Calculations with PBE in GPAW were used to find the biaxial strain in the (0001) plane at which HfMoN2 (P-6m2) attains an in-plane stress of 5.1 GPa, within 0.9 GPa. No settings other than -2, -1, +1 and +2 % can be used in the calculations.

At +2 %, the first calculation yielded 9.2 GPa. Because more stretching needs more tensile stress, a value that is too high indicates on which side the next setting should lie. Accordingly, +1 % was tried, with a result of 4.7 GPa. With this, the target was reached to within the tolerance after two runs in total.